**Lattice parameter c of Ag2O3 (Fdd2) as a function of share of Ag replaced by In**

At what share of Ag replaced by In does the lattice parameter c of Ag2O3 (Fdd2) reach 3.47 Å, within 0.01 Å? Calculations with r2SCAN in the unnamed code answer this. Each run must use one of the listed settings. These are 0, 8.33, 12.5 and 25 %.

Run one is at 12.5 %. It yields 3.68 Å. Too high, then. With one run, the direction is not yet clear. We try 25 % next and get 3.47 Å. It meets the tolerance. In total the search took two runs.